**Determination of the pressure at which LaInN2 (P4/mmm) attains a specified mean nearest-neighbour distance**

The aim is a mean nearest-neighbour distance of 2.4892 Å (tolerance 0.0030 Å) for LaInN2 (P4/mmm), to be reached by adjusting the pressure. All runs are carried out with UPET 0.3.1 at the PET-OMat-S level. Calculations are available only at the settings 0, 3, 6 and 12 GPa.

The first run, at 6 GPa, gives 2.4561 Å. So far the value is too low. It is known that pressure usually brings the atoms closer together, and the search is therefore moved to 0 GPa, where 2.4876 Å results. Agreement with the target within the tolerance is reached, and the search is closed, two runs having been made.